## Determination of the biaxial strain in the (0001) plane at which ScInO3 (R3c) attains a target minimum direct gap

Target: a minimum direct gap of 4.55 eV (tolerance 0.02 eV) for ScInO3 (R3c), adjusted through the biaxial strain in the (0001) plane. Method: mBJ, VASP. The structures used in these calculations had previously been relaxed with PBEsol. Within this data set, the setting takes the values -2.4, -1.2, 0, +1.2 and +2.4 % only.

The first run, at 0 %, gives 4.79 eV. Too high. With only one run, the direction is unknown, so +2.4 % was tried next. The result is 4.56 eV. This is within the tolerance, and the search ends after two runs.